Among 9 sheets that contain bismuth, the search looks for an electron affinity of 4.52 eV, allowing 0.04 eV. Each candidate is calculated separately with LDA in VASP. Previous calculations provide the following mean nearest-neighbour distance for the candidates.

```json
[
  {"candidate": "Bi2Te2S", "form": "single layer", "mean nearest-neighbour distance (Å)": 2.979},
  {"candidate": "GeBi2Te4", "form": "2 layers", "mean nearest-neighbour distance (Å)": 3.000},
  {"candidate": "SnBi2Te4", "form": "single layer", "mean nearest-neighbour distance (Å)": 3.061},
  {"candidate": "BiSbTeSe2", "form": "single layer", "mean nearest-neighbour distance (Å)": 2.851},
  {"candidate": "BiSbS3", "form": "single layer", "mean nearest-neighbour distance (Å)": 2.688},
  {"candidate": "Bi3SbTe6", "form": "single layer", "mean nearest-neighbour distance (Å)": 3.026},
  {"candidate": "BiSBr", "form": "single layer", "mean nearest-neighbour distance (Å)": 2.807},
  {"candidate": "Bi2Se3", "form": "2 layers", "mean nearest-neighbour distance (Å)": 2.879},
  {"candidate": "BiSb3Te6", "form": "single layer", "mean nearest-neighbour distance (Å)": 2.995}
]
```

The search is guided by earlier results for sheets that contain bismuth, in which a larger mean nearest-neighbour distance mostly came with a smaller electron affinity. Run 1: GeBi2Te4, with an electron affinity of 4.45 eV. This is too low, so the next candidate has a smaller mean nearest-neighbour distance: BiSb3Te6, with 2.995 Å. It gives 4.51 eV. The search ends with this crystal.